The task is to find the biaxial strain in the (0001) plane at which the mean nearest-neighbour distance of AlGa2In2Sb5 (R3m) reaches 2.6997 Å, within 0.0008 Å. We answer this with r2SCAN calculations in the unnamed code. The settings we are able to run are -0.75, 0, +0.75 and +1.5 %, and no others.

We start at +1.5 % and get 2.7162 Å. The result so far is too high. Since stretching a crystal usually moves its atoms apart, the next run uses +0.75 %, which gives 2.7109 Å.

Fitting a straight line to the last two points gives about -0.83 %. The closest setting we can use is -0.75 %, with a result of 2.7001 Å. The result lies within the tolerance, which completes the search.